Our question is which of 10 crystals of three elements has a Debye temperature equal to 241.17 K, within a tolerance of 10.00 K. We answer it by calculating one candidate at a time, with PET-MAD-S 1.6 in UPET.

The following table gives the volume per atom for every candidate. These values were obtained in earlier calculations.

<table>
<tr><th>candidate</th><th>volume per atom (Å³)</th></tr>
<tr><td>HfRhSi (P-62m)</td><td>15.5</td></tr>
<tr><td>Zr3HfN4 (C2/m)</td><td>12.0</td></tr>
<tr><td>TaWSi4 (C2/m)</td><td>13.8</td></tr>
<tr><td>NbMoS4 (Pmn2_1)</td><td>18.8</td></tr>
<tr><td>Cd2NF (R-3m)</td><td>14.4</td></tr>
<tr><td>Sc2InN3 (Immm)</td><td>11.8</td></tr>
<tr><td>LiInSe2 (P3m1)</td><td>26.3</td></tr>
<tr><td>Hf2GeN4 (I-42d)</td><td>12.6</td></tr>
<tr><td>Li4AgBr5 (R-3m)</td><td>21.3</td></tr>
<tr><td>NaSrSb (P-62m)</td><td>31.7</td></tr>
</table>

For crystals of three elements, earlier results suggest a simple rule: where the volume per atom is larger, the Debye temperature is mostly lower. We let this rule guide the search. A first calculation is made for Cd2NF. The result is 261.36 K. We are above the target, so we look for a larger volume per atom. The choice falls on HfRhSi, with 15.5 Å³, which gives 399.37 K. Against our expectation, HfRhSi takes us further from the target. Evidently the volume per atom does not determine the result on its own. Since the value is too high, the next candidate should have a larger volume per atom. We take Li4AgBr5 (21.3 Å³) and find 244.18 K. This is the crystal we were looking for, and the search ends here after three runs.